# Finding the share of Al replaced by Ga that gives AlIn3N4 (P3m1) the wanted mean nearest-neighbour distance

In this exercise, the share of Al replaced by Ga is varied until the mean nearest-neighbour distance of AlIn3N4 (P3m1) lies within 0.0010 Å of 2.0744 Å. The mean nearest-neighbour distance is calculated with PET-OMat-S in UPET. The settings that can be run are 0, 33.3, 66.7 and 100 %, and nothing in between.

A first calculation at 66.7 % yields 2.0807 Å.

The value is too high. One run alone does not tell the direction, so we try 33.3 % next and get 2.0750 Å. The target of 2.0744 Å is now met within the tolerance, and the search is complete.